For Mn2InB2 (Cmmm), which share of Mn replaced by V brings the lattice parameter a to 2.90 Å, within 0.01 Å? We calculate it with PBEsol, using VASP 6.6.1. Only 0, 25, 50 and 100 % are possible settings for a run here.

We start at 0 % and get 2.86 Å. The first run used a setting at the end of the range. Its result was too low. Only settings on one side remain. The next run uses 25 %. It gives 2.90 Å. This is close enough to 2.90 Å, within the tolerance. The search ends after two runs.